Using MACE-MPA-0 in MACE 0.3.16, we looked for the biaxial strain in the (001) plane at which the volume per atom of CeIr3B (Pm-3m) comes to 15.11 Å³, allowing a deviation of 0.02 Å³. The available runs are restricted to -2.4, -1.6, -0.8 and 0 %, and intermediate settings were not computed.

The first run, at 0 %, gives 15.52 Å³. The value so far is too high, and since stretching a crystal usually gives it more volume, the next run moved to -1.6 %, which gave 15.24 Å³. By a linear estimate from the last two results the target lies near -2.34 %, so the next run was at -2.4 %, the closest available, giving 15.11 Å³. That is close enough to the target, 15.11 Å³, and the search stops here after three runs.